Target: a substitution energy of 1.4 eV, within 0.1 eV, among 13 gallium-doped crystals. Candidates were calculated one by one with LDA in VASP. For each candidate, the change in volume per atom from earlier calculations is as follows:

| candidate | crystal structure | defect | change in volume (%) |
|---|---|---|---|
| SrLi2GeS4 | I-42m | Ga-doped, +0.8% biaxial strain in the (001) plane, cell of 32 atoms | −0.57 |
| GeO2 | P4_2/mnm | Ga-doped, cell of 24 atoms | 1.22 |
| AlRh3 | P6_3/mmc | Ga-doped, cell of 24 atoms | 0.07 |
| Ge3N4 | Fd-3m | Ga-doped, cell of 28 atoms | 0.70 |
| ZrHf2TiSi8 | Pm | Ga-doped, cell of 24 atoms | 0.46 |
| W2Si3Ge | I4_1md | Ga-doped, cell of 24 atoms | 0.59 |
| LiCd | Fd-3m | Ga-doped, cell of 32 atoms | 0.16 |
| Si3GeSnC3 | P3m1 | Ga-doped, cell of 32 atoms | −0.65 |
| MgO | rock salt | Ga-doped, cell of 32 atoms | 2.13 |
| AlN | wurtzite | Ga-doped, cell of 48 atoms | 0.35 |
| Ge3Sn3N8 | Pm | Ga-doped, cell of 28 atoms | −1.42 |
| Al10CoMo | R-3 | Ga-doped, cell of 48 atoms | 1.73 |
| Al4InSbAs4 | Imm2 | Ga-doped, cell of 30 atoms | −0.14 |

The choice is guided by earlier results for gallium-doped crystals: in these, a larger change in volume per atom usually comes with a higher substitution energy.

The first candidate is Ga-doped SrLi2GeS4, with a substitution energy of 0.7 eV. Below the target, hence a larger change in volume per atom: Ga-doped Al4InSbAs4, with −0.14 %, gives 0.2 eV. The rule of thumb fails for Ga-doped Al4InSbAs4, whose result moved away from the target. Clearly the change in volume per atom is not the whole story, and the search continues. Since the value falls short, we chose Ga-doped Ge3N4, with a larger change in volume per atom of 0.70 %, and obtained 0.8 eV. A linear estimate from the last two points suggests a change in volume per atom near 1.54 %. The closest remaining candidate is Ga-doped Al10CoMo, at 1.73 %, giving 1.7 eV. A straight line through the last two results puts the target at a change in volume per atom of about 1.39 %. Of those left, Ga-doped GeO2 comes nearest (1.22 %), and it gives 1.4 eV. So this is the one, and the search is complete after five runs.